This search looks through 13 crystals that contain zinc for an effective electron mass of 2.2 mₑ, within 0.1 mₑ. I ran TASK calculations in VASP 6.6.1 for one candidate after another. The crystal structures were relaxed beforehand with r2SCAN.

The table below gives the minimum direct gap of each candidate, taken from earlier calculations.

<table>
<tr><th>candidate</th><th>structure</th><th>minimum direct gap (eV)</th></tr>
<tr><td>ZnCdHgS3</td><td>Imm2</td><td>1.848</td></tr>
<tr><td>HfZnGa2N4</td><td>I-42m</td><td>3.745</td></tr>
<tr><td>ZnSiSbAs</td><td>I2_12_12_1</td><td>1.191</td></tr>
<tr><td>ZnInCuSe3</td><td>Cm</td><td>0.690</td></tr>
<tr><td>Mg2Zn3TeS4</td><td>R3m</td><td>1.657</td></tr>
<tr><td>ZnAlCuSe3</td><td>Cm</td><td>1.864</td></tr>
<tr><td>ZnGa2SnN4</td><td>I-42m</td><td>1.605</td></tr>
<tr><td>ZnWN2</td><td>P6_3/mmc</td><td>2.022</td></tr>
<tr><td>Zn3Cd3Se2S4</td><td>P3m1</td><td>2.726</td></tr>
<tr><td>TiZnN2</td><td>P3m1</td><td>1.852</td></tr>
<tr><td>HfZnF6</td><td>R-3</td><td>8.482</td></tr>
<tr><td>ZnCdHgSe3</td><td>Imm2</td><td>1.207</td></tr>
<tr><td>ZrZnO3</td><td>R-3</td><td>5.227</td></tr>
</table>

For crystals that contain zinc, earlier results show that a larger minimum direct gap mostly goes with a larger effective electron mass, and I choose the next candidate on that basis.

I started with ZnGa2SnN4 and obtained 0.1 mₑ. The result is below the target. Next came ZrZnO3, with a larger minimum direct gap of 5.227 eV, which gave 2.2 mₑ. This crystal is the one I was looking for.